We look for the share of Ge replaced by C at which Si3Ge (R3m) has a density of 3.142 g/cm³. A difference of 0.020 g/cm³ is allowed. The runs use PBEsol in VASP. Only a fixed set of settings can be used. These are 0, 25, 50, 75 and 100 %.

We begin with 100 % and obtain 2.792 g/cm³. We started at an extreme setting. The value there is too low. This leaves settings on one side only. Next comes 50 %, with a result of 3.016 g/cm³. A straight line through the last two runs reaches the target at about 22 %. The nearest available setting is 25 %. It gives 3.083 g/cm³. We draw a straight line through the last two results. It meets the target near 3 %. We run at 0 %, the closest setting, and get 3.155 g/cm³. This meets the target. At 0 %, the value is 3.155 g/cm³. The search took four runs.